Here we search 9 crystals that contain nitrogen for a Young's modulus of 456.4 GPa, to within 10.0 GPa. Each candidate is calculated in turn with MACE-MPA-0, using MACE 0.3.16.

From previous calculations, the formation energy of every candidate is known. The table lists them.

```
candidate  structure  formation energy (eV/atom)
GaIn5AsN5         Cm                       0.030
TaNb2N3          R32                      −1.088
Sc2AlInN4       P3m1                      −1.121
SrCuN       P6_3/mmc                      −0.080
Hf3MoN2         Imm2                      −1.074
Hf3C2N         P-3m1                      −1.347
HfTi2NbN4     P4/mmm                      −1.579
Ti3CN2          Immm                      −1.523
VCrCN         P4/mmm                      −0.478
```

Earlier results for crystals that contain nitrogen show that those with a higher formation energy mostly have a lower Young's modulus, which helps guide the choice. The search opens with SrCuN, and the result is 102.5 GPa. That is too low, so a crystal with a lower formation energy is next: Ti3CN2, whose formation energy is −1.523 eV/atom. It gives 498.1 GPa. Joining the last two results with a straight line suggests a formation energy near −1.371 eV/atom. Among those left, Hf3C2N is nearest with −1.347 eV/atom. It comes out at 463.9 GPa. This crystal meets the target, so the search is done.